The task is to find, among 11 films with (110) faces, a crystal whose electron affinity is 1.16 eV within 0.10 eV. Each candidate is calculated in turn with PBE, using Quantum ESPRESSO. We begin with the band gap of each candidate, known from previous calculations and set out below.

| candidate | crystal structure | film | band gap (eV) |
|---|---|---|---|
| Cd2TeS(110) | – | 9 Å, S at the surface | 1.0 |
| SiGe(110) | zinc blende | 13.9 Å, H-capped | 1.0 |
| ZnTe(110) | zinc blende | 8.7 Å | 1.8 |
| LaOF(110) | half-Heusler | 8.2 Å | 3.8 |
| Ca4ZnO5(110) | I4/m | 21.1 Å | 2.3 |
| BaO(110) | rock salt | 7.9 Å | 1.6 |
| PbSe(110) | rock salt | 4.4 Å | 1.6 |
| TiSnS4(110) | Imma | 10.2 Å | 0.9 |
| CdO(110) | zinc blende | 3.6 Å | 1.1 |
| In2PN(110) | – | 8 Å, N at the surface | 0.2 |
| Si(110) | Ia-3 | 7.1 Å, H-capped | 1.1 |

For films with (110) faces, earlier results indicate that the electron affinity is mostly smaller where the band gap is larger. We let this steer the search.

We begin with Si(110), and its electron affinity is found to be 3.59 eV. Since the value is too high, we choose Ca4ZnO5(110), with a larger band gap of 2.3 eV, and obtain 1.34 eV. Too high, so a larger band gap is wanted. We take LaOF(110) (3.8 eV), which yields 1.10 eV. This is the crystal that meets the target of 1.16 eV, and we stop after three runs.